### Li3N (P6/mmm): finding the right biaxial strain in the (0001) plane for a target density

Looking for the biaxial strain in the (0001) plane that puts the density of Li3N (P6/mmm) at 1.369 g/cm³ to within 0.005 g/cm³, using PBEsol calculations in VASP 6.6.1. The available settings are limited to -2, -1, 0, +1 and +2 %, and the answer must be sought among these.

Run 1 at 0 % gives 1.332 g/cm³. −2 % is the next setting to try, since the current value is too low and stretching a crystal usually lowers its density. It comes out at 1.384 g/cm³. A straight line through the last two runs hits the target at about −1.4 %. The nearest available setting is −1 %, which gives 1.358 g/cm³. This search ends without a match. The target, 1.369 g/cm³, lies between the results of the neighbouring settings −2 % and −1 %, and neither is close enough. −1 % comes nearest, giving 1.358 g/cm³. A linear estimate puts 1.369 g/cm³ at roughly −1.4 %.